**Finding the share of Br replaced by H that gives KBr (rock salt) a chosen Debye temperature**

The question is which share of Br replaced by H brings the Debye temperature of KBr (rock salt) to 252 K, within 7 K. Calculations with PBEsol in Quantum ESPRESSO answer it. The available settings are 0, 25, 75 and 100 %. No others can be run.

The search starts at 0 %. The result is 174 K. The first setting lay at the edge of the range. The resulting value was too low. The search could only continue in one direction. It continued with 25 %. The value there is 192 K. Right direction, too small a step. The next setting is 75 %. It yields 255 K. This matches the target within the tolerance. The search ends here.